### Locating a crystal with a set minimum direct gap among crystals that contain oxygen

Calculations with PBE+D3 in GPAW 26.7.0 are made for one candidate at a time to find which of 15 crystals that contain oxygen has a minimum direct gap of 5.438 eV to within 0.200 eV.

The table below gives the mean atomic mass of every candidate, known in advance.

```
candidate            mean atomic mass (u)
SnO2 (I4_1/amd)                        50
Mg3ZnO4 (Cmmm)                         25
K2HgO2 (I4/mmm)                        62
SiO2 (rutile)                          20
Mg3ZnO4 (Pmmm)                         25
SrCeO3 (P3m1)                          55
CsAgO (Cmcm)                           86
CsAuO (Cmcm)                          115
Li2O (antifluorite)                    10
LiHO (Cmcm)                             8
CO2 (P6_222)                           15
SiAs2O7 (P6_3/m)                       29
SiP2O7 (P6_3/m)                        20
Mg3ZnO4 (Pm-3m)                        25
GeO2 (rutile)                          35
```

In earlier results for crystals that contain oxygen, mean atomic masses and minimum direct gaps mostly moved in opposite directions: a higher mean atomic mass, a smaller minimum direct gap. This trend guides the selection here.

The search begins with SiAs2O7, for which the result is 3.002 eV. Too low. Moving to a lower mean atomic mass, Li2O (10 u) is calculated and yields 5.350 eV. That matches the target of 5.438 eV, so this crystal is the one sought. The search is complete after two runs.